Searching crystals of space group P3m1 for a target elastic constant C33

Among 9 crystals of space group P3m1, we are looking for an elastic constant C33 of 156 GPa, within 10 GPa, calculating one candidate after another with SevenNet-0 in SevenNet. Here is the mean nearest-neighbour distance of every candidate, as found in earlier calculations.

| candidate | mean nearest-neighbour distance (Å) |
|---|---|
| AgPt2Ru | 2.7515 |
| AlIn2Bi3 | 2.8991 |
| Hg6SeS5 | 2.6087 |
| Al4GaInN6 | 1.9280 |
| In2NiAgPd | 2.6668 |
| TaNb2Co8Mo | 2.4851 |
| Si3Sn2C5 | 1.9756 |
| Zr3Ni2RuSi3 | 2.5032 |
| MnCo9PtRu | 2.4863 |

We lean on earlier results for crystals of space group P3m1, in which a larger mean nearest-neighbour distance mostly goes together with a lower elastic constant C33.

Starting with AlIn2Bi3, we get an elastic constant C33 of 48 GPa. Since we fell short, the next candidate is Hg6SeS5, whose mean nearest-neighbour distance is smaller at 2.6087 Å. It comes out at 70 GPa. That is too low, so we moved to a crystal with a smaller mean nearest-neighbour distance: TaNb2Co8Mo, at 2.4851 Å. It gives 308 GPa. A linear estimate from the last two results points to a mean nearest-neighbour distance near 2.5640 Å. The nearest remaining candidate is Zr3Ni2RuSi3 (2.5032 Å), which gives 157 GPa. This crystal meets the target of 156 GPa, which completes the search.